We look for a crystal with a formation energy of -0.331 eV/atom, allowing 0.020 eV/atom. There are 10 candidates, all crystals that contain chromium. The calculations use rev-vdW-DF2 in VASP, one candidate at a time.

The mean nearest-neighbour distance of every candidate is known from earlier calculations. Here they are.

```
candidate,structure,mean nearest-neighbour distance (Å)
TaCrAs2Cl2,P-6m2,2.4993
CrPS3,C2/m,2.1732
VCrTe2Se2,P-6m2,2.5702
Cr2TeCl2O,Pmm2,2.2411
Cr2SI2O,Pmm2,2.3627
VCrAs2Cl2,P-6m2,2.4255
CrSiSe3,R-3,2.3546
Cr2Cl3F3,R3,2.1028
Cr2SeI2O,Pmm2,2.3939
NbCrAs2Cl2,P-6m2,2.4983
```

Earlier results for crystals that contain chromium show that a larger mean nearest-neighbour distance mostly goes with a higher formation energy. We use this to choose.

We begin with Cr2TeCl2O and get -0.830 eV/atom.

The value is too low. A larger mean nearest-neighbour distance should help, so we try VCrAs2Cl2 (2.4255 Å). It gives -0.445 eV/atom.

From the last two results, a straight line points to a mean nearest-neighbour distance near 2.4801 Å. NbCrAs2Cl2 is nearest among the rest, at 2.4983 Å. It gives -0.488 eV/atom.

NbCrAs2Cl2 went the wrong way, against the rule of thumb. The mean nearest-neighbour distance alone does not decide the result. We continue. To bring the value up, the next crystal needed a larger mean nearest-neighbour distance. I took VCrTe2Se2, with 2.5702 Å, and the result was -0.328 eV/atom.

So this is the crystal we wanted. It meets -0.331 eV/atom.